The objective is a band gap of 1.06 eV for B2PN (P3m1), to within 0.03 eV, by adjusting the biaxial strain in the (0001) plane. Each run is a GFN1-xTB calculation in tblite. Only the following settings can be evaluated: -1.5, -0.75, 0, +0.75 and +1.5 %.

At +1.5 %, the initial run gives 0.92 eV. The first run used the setting at one end of the available range, and its result was too low. Only settings on one side therefore remain, and the next run uses 0 %. It gives 1.18 eV. From a straight line through the previous two points, the target should be reached at roughly +0.69 %. The next run, at +0.75 %, gives 1.05 eV. This is within the tolerance of the target, and the search ends.

The runs described above are listed below in the order in which they were made.

| strain (%) | band gap (eV) |
|---|---|
| 1.5 | 0.92 |
| 0 | 1.18 |
| 0.75 | 1.05 |